Calculations with PET-OMat-S+D3(BJ) (UPET) are used to find the pressure that brings the lattice parameter b of AlB3N4 (Imm2) to 13.003 Å, within 0.080 Å. Calculations are available only at the following settings: 0, 1.5, 3 and 4.5 GPa.

An initial run at 0 GPa gives 13.683 Å. The current value is too high. Since pressure usually shortens the lattice parameters, the next run uses 3 GPa and gives 12.506 Å.

From a straight line through the last two runs, the target lies at about 1.7 GPa. The run at 1.5 GPa, the closest available setting, gives 13.012 Å. The target of 13.003 Å is thus reached within tolerance after three runs.